Here is our question. At which strain along [111] under uniaxial stress does the volume per atom of CrRh3 (Cu3Au type) reach 13.88 Å³, within 0.01 Å³? We answer it with SevenNet-0 calculations in SevenNet. Keep in mind that only a few settings are available. They are 0, +1.2, +2.4 and +3.6 %.

The first run is at 0 %. It gives 13.82 Å³. The current value is too low. Here the physics helps, since stretching a crystal usually gives it more volume. The next setting is therefore +2.4 %. It gives 13.95 Å³. Draw a straight line through the last two runs. It reaches the target at about +1.1 %. The nearest available setting is +1.2 %, which gives 13.88 Å³. The result is close enough to the target of 13.88 Å³. We can stop the search now.